Finding the biaxial strain in the (001) plane that gives Co3Ag (Pmmm) the wanted Fermi velocity

The question here is what biaxial strain in the (001) plane brings the Fermi velocity of Co3Ag (Pmmm) to 2.907 ×10⁵ m/s, to within 0.010 ×10⁵ m/s. Calculations with PBEsol in GPAW answer it. The runs are limited to the following settings: -3, -1.5, 0, +1.5 and +3 %.

At 0 % the result is 2.754 ×10⁵ m/s. Below target. To see which way to go, the next run is at +3 %, with 2.911 ×10⁵ m/s. This one is inside the tolerance, and the search ends with two runs.